A crystal with a chosen mean nearest-neighbour distance among crystals that contain tungsten

I ask which of 10 crystals that contain tungsten has a mean nearest-neighbour distance of 2.72 Å, within 0.02 Å, and calculate the mean nearest-neighbour distance for one candidate at a time with AM05 in VASP.

Known beforehand is the mean atomic mass of each candidate. It is listed here.

| candidate | structure | mean atomic mass (u) |
|---|---|---|
| WMo | CsCl type | 139.90 |
| NbW3 | Fm-3m | 161.11 |
| TaW6 | I4/mmm | 183.43 |
| HfWN2 | C2/m | 97.59 |
| TiWN2 | P4/mmm | 64.93 |
| Al5CoW2 | P4/mmm | 70.19 |
| ZrWN2 | P4/mmm | 75.77 |
| VWMo2Si8 | I-4m2 | 54.28 |
| W4N3 | I4/mmm | 111.05 |
| AlWN2 | Imm2 | 59.71 |

In earlier results for crystals that contain tungsten, crystals with a higher mean atomic mass mostly had a larger mean nearest-neighbour distance. I rely on this when picking the next candidate.

For AlWN2, the first candidate, the result is 2.12 Å. That is too low, so I turn to a crystal with a higher mean atomic mass: NbW3, whose mean atomic mass is 161.11 u. It gives 2.75 Å. Since the result lies above the target, I choose a candidate with a lower mean atomic mass. It is WMo (139.90 u), and the result is 2.72 Å. The search is complete after three runs, since this is the crystal sought.